**Selecting from films that contain zinc by work function**

PBEsol calculations in VASP, one candidate at a time, are used to find which of 16 films that contain zinc reaches a work function of 3.77 eV within 0.05 eV. From earlier calculations, the candidates have the following mean nearest-neighbour distances:

| candidate | crystal structure | film | mean nearest-neighbour distance (Å) |
|---|---|---|---|
| Ca2ZnAg(010) | Amm2 | 6.1 Å | 2.86 |
| Zn2Al3(010) | Immm | 7.1 Å | 2.75 |
| Zr2ZnNiGe2(010) | Immm | 7.7 Å | 2.58 |
| ZnCo2Sn(110) | P4/mmm | 4.3 Å | 2.49 |
| LiZn3(0001) | P6_3/mmc | 4.3 Å | 2.63 |
| EuZn2AsP(11-20) | P3m1 | 6.1 Å | 2.50 |
| ZnInNiBi(11-20) | P3m1 | 4.3 Å | 2.51 |
| MgZnAg6(100) | – | 8 Å, Zn at the surface | 2.77 |
| ZnAl2(10-10) | CdI2 type | 7.3 Å | 2.66 |
| MnZn(110) | CsCl type | 4.2 Å | 2.59 |
| ZnNi(110) | P4/mmm | 5.7 Å | 2.44 |
| EuZn3(110) | Fm-3m | 7.0 Å | 2.76 |
| Zn2In10Hg3(100) | – | 9 Å, Zn at the surface | 2.93 |
| Nb3Zn2(001) | – | 8 Å, Zn at the surface | 2.78 |
| ZnCuO2(11-20) | P3m1 | 9.6 Å | 1.89 |
| MgZnAg(001) | – | 10 Å, Zn at the surface | 2.71 |

The choice is guided by earlier results for films that contain zinc: those with a larger mean nearest-neighbour distance mostly have a smaller work function. EuZn3(110) is tried first, with a work function of 3.42 eV. The value is too low. LiZn3(0001), with a smaller mean nearest-neighbour distance (2.63 Å), gives 3.79 eV. This crystal fulfils the requirement, and the search is complete after two runs.